Screening crystals that contain antimony for a crystal with a given estimated Vickers hardness

We want to find, among 11 crystals that contain antimony, one whose estimated Vickers hardness is 2.9 GPa to within 0.1 GPa. Each candidate is calculated in turn with PBE in the unnamed plane-wave code. Earlier calculations give the volume per atom for every candidate, as listed in the following table.

| candidate | volume per atom (Å³) |
|---|---|
| Al2Ga2SbAs2P (P2) | 24.397 |
| AlGa5Sb2As4 (P1) | 25.649 |
| GaInSbAs (I2_12_12_1) | 29.724 |
| Ga4SbAsP2 (R3m) | 23.756 |
| Al3In3SbAs2P3 (Pm) | 25.739 |
| Al5InSbAs3P2 (P1) | 24.439 |
| In2SbAs (R3m) | 33.007 |
| AlGa3SbAs2P (Cm) | 24.420 |
| InSb (wurtzite) | 36.528 |
| Ga2SbAs (Pmc2_1) | 26.755 |
| Ga7Sb3As4 (R3) | 26.315 |

For crystals that contain antimony, a larger volume per atom mostly goes with a lower estimated Vickers hardness, as earlier results show. We use this to choose among the candidates. The search opens with Ga4SbAsP2, whose estimated Vickers hardness is 5.6 GPa. This is too high, so we turn to a crystal with a larger volume per atom: In2SbAs, with 33.007 Å³. It gives 3.2 GPa. Being above the target, this points to a larger volume per atom, so we try InSb at 36.528 Å³. It yields 2.8 GPa. This is the crystal we wanted, and the search ended after three runs.